# Target lattice parameter b of TiNiSi4 (P2/c) reached through the pressure

For TiNiSi4 (P2/c), the pressure giving a lattice parameter b of 4.55 Å (within 0.01 Å) is determined by a series of PBEsol runs in VASP. Calculations are available for 0, 2.5, 5 and 10 GPa only.

Starting at 5 GPa, a value of 4.49 Å is obtained. So far the value is too low. 2.5 GPa is tried next, since pressure usually shortens the lattice parameters. It gives 4.52 Å. Linear estimation from the last two results gives about 0.0 GPa. At 0 GPa, the nearest setting available, 4.55 Å is obtained. With this, the tolerance is satisfied. In total, three runs were made.